## Searching crystals of three elements for a given longitudinal speed of sound

We want to find, among 11 crystals of three elements, one with a longitudinal speed of sound of 3.81 km/s (within 0.20 km/s). Each candidate is calculated in turn using PET-OMAD-S in UPET. Earlier calculations give the mean nearest-neighbour distance for every candidate, listed below.

```
candidate  structure  mean nearest-neighbour distance (Å)
Mg6Bi3Sb          Cm                               2.9188
Pd4SeS7           R3                               2.2149
TlCuSe2        I-42d                               2.4634
Na8S3O         Pm-3m                               2.6223
NaZnAs        P4/nmm                               2.7305
AlBN2            R3m                               1.6424
Ba3GeSe4      P4/mmm                               3.0387
Ta2MoB6         R-3m                               1.9752
ScZr3N4        Pm-3m                               2.2635
Y3Mg2Zn        P-3m1                               3.1502
TiMoSi          Fmmm                               2.5316
```

Earlier results show that, for crystals of three elements, those with a larger mean nearest-neighbour distance mostly have a lower longitudinal speed of sound. The choice of candidates follows this.

The first candidate, Mg6Bi3Sb, gives 3.29 km/s. Too low, so the next choice is NaZnAs, whose mean nearest-neighbour distance is smaller at 2.7305 Å. The result is 3.93 km/s. With 3.93 km/s, NaZnAs is within tolerance, and the search stops after two runs.